This entry follows a search through 14 crystals that contain carbon for an estimated Vickers hardness of 10.8 GPa, within 0.7 GPa. Each candidate is calculated in turn with PET-OMAD-S, using UPET 0.3.1.

From earlier calculations, the candidates have the following values of bulk modulus:

```
candidate    structure  bulk modulus (GPa)
SnC        zinc blende              128.02
Si7C             P-4m2              104.97
Si9C              Imm2               99.30
Si3C             P-3m1              114.65
Si7SnC8            R3m              199.39
GeSiC2           P-4m2              195.29
Ge5C             I-4m2               87.13
SiC7             P-43m              336.04
Si3SnC4          P-43m              191.03
Si7C3              R3m              123.58
Ge11C               Cm               71.80
Si2GeSnC2           Cm              130.10
Si4Ge4SnC          R3m               77.75
Si10GeC             Cm               94.67
```

Among crystals that contain carbon, a higher bulk modulus has mostly gone with a higher estimated Vickers hardness in earlier results, and the search uses that as a guide. The search begins with Ge5C, at 7.0 GPa. Too low. We move to a higher bulk modulus and try Si3C (114.65 GPa), which gives 7.7 GPa. That is too low, so next comes a crystal with a higher bulk modulus: Si2GeSnC2, at 130.10 GPa. It gives 10.9 GPa. This crystal is the one we were after, and the search ends.